Among 9 crystals that contain antimony, we want one whose volume per atom comes to 23.33 Å³, within 0.40 Å³. The calculations use PBEsol+D3(BJ) in SIESTA, one candidate at a time. Before we start, the table shows the known mean atomic mass of every candidate.

| candidate | mean atomic mass (u) |
|---|---|
| In4BSb2P3 (Cm) | 80.65 |
| Ba2AgSbO6 (I4/m) | 60.03 |
| AlIn2Sb3 (P3m1) | 103.65 |
| Li3SbO4 (P-43m) | 25.82 |
| AlGa2SbAs2 (I-4m2) | 73.01 |
| GaSb (wurtzite) | 95.74 |
| In4SbAs2P (Amm2) | 95.23 |
| Ga4SbAs2P (Amm2) | 72.68 |
| Al4SbAs2P (Amm2) | 51.31 |

Earlier results tell us something useful about crystals that contain antimony: when the mean atomic mass is higher, the volume per atom is mostly larger as well. This guides which candidate we pick.

Our first candidate, Li3SbO4, gives 19.03 Å³. That is too low, so next we try a crystal with a higher mean atomic mass: Al4SbAs2P, whose mean atomic mass is 51.31 u. It gives 23.46 Å³. This crystal matches the target of 23.33 Å³, so we are done after two runs.